We look for the pressure that brings the lattice parameter b of Ga2B3P2N3 (Cm) to 3.0718 Å, within 0.0040 Å, using PET-MAD-S 1.6 calculations in UPET 0.3.1. We can compute the crystal only at 0, 5, 10 and 15 GPa.

Starting at 15 GPa, we get 3.0183 Å. So far the result is too low, and physics points the way: pressure usually shortens the lattice parameters. The search therefore tries 5 GPa and obtains 3.0694 Å. The value falls inside the tolerance around the target, which ends the search after two runs.